In this example, the question is at which pressure the lattice parameter a of TaNbN2 (Cm) reaches 13.1419 Å, within 0.0080 Å. To answer it, we run calculations with PBEsol in SIESTA. Before you choose, check which settings are available. The calculations exist only for 0, 3, 6 and 12 GPa.

As a first run, we take 0 GPa. This gives 13.2104 Å. So far the value is too high. Since pressure usually shortens the lattice parameters, the next setting should lie on the side this points to, so we try 3 GPa. It gives 13.1872 Å. A straight line through the last two runs reaches the target at about 8.9 GPa. The nearest available setting is 6 GPa, which gives 13.1657 Å. Next, we draw a straight line through the last two points. It meets the target near 9.3 GPa, so we run at 12 GPa, the closest setting, and get 13.1281 Å. Here no available setting hits the target. Between 6 GPa and 12 GPa, two neighbours, the results fall on either side of 13.1419 Å, and both miss the tolerance. The nearest result comes from 12 GPa: 13.1281 Å. A straight-line estimate puts the target at about 9.8 GPa.